# The band gap of crystals that contain iodine: selecting a candidate with a desired value

Among 14 crystals that contain iodine, a crystal is sought with a band gap of 2.362 eV, within a tolerance of 0.090 eV. The band gap of each candidate is calculated in turn with r2SCAN, using GPAW. For each candidate, the volume per atom has been determined in earlier calculations. These values are collected below.

| candidate | structure | volume per atom (Å³) |
|---|---|---|
| CsPbIBr2 | P4/mmm | 45.0 |
| CsGeI3 | Pnma | 42.2 |
| AuTe2I | Pmma | 31.9 |
| InI | P6_3/mmc | 52.7 |
| CsSnIBr2 | P4/mmm | 42.8 |
| Rb2SnI6 | Fm-3m | 44.5 |
| AuI | Cmcm | 29.1 |
| CsSnIBr2 | Amm2 | 42.2 |
| Cs2PtI6 | Fm-3m | 43.1 |
| K2GeSnI6 | Pm | 43.8 |
| CsPbI3 | P4/mbm | 49.5 |
| K2TaI6 | Fm-3m | 41.3 |
| ZrPbPI | R3m | 29.8 |
| CsHgIBr2 | P4/mmm | 38.2 |

The choice is guided by a trend in earlier results for crystals that contain iodine: those with a larger volume per atom mostly show a larger band gap.

The first candidate is AuTe2I, for which the band gap comes out as 0.000 eV.

Being too low, this value points to a crystal with a larger volume per atom. CsPbI3, with 49.5 Å³, is calculated next and gives 1.786 eV.

The result lies below the target. A candidate with a larger volume per atom is therefore selected, namely InI, at 52.7 Å³, and its calculation yields 2.349 eV.

Accordingly, this is the crystal that was looked for, and no further candidates need be examined.